This section describes a search for the share of Ga replaced by Al that brings the density of GaAgO2 (R-3m) to 6.750 g/cm³, within 0.040 g/cm³. All runs use SevenNet-l3i5 in SevenNet. The set of admissible settings is restricted to 0, 25, 50, 75 and 100 %.

Starting at 50 %, the value obtained is 6.533 g/cm³. The result lies below the target. To establish which way the value moves, a further run is made at 0 %. It yields 6.931 g/cm³. From the last two points, a linear estimate puts the target at roughly 23 %. Using 25 %, the nearest available setting, the calculation gives 6.742 g/cm³. This value agrees with the target of 6.750 g/cm³ within the tolerance, so no further run is required.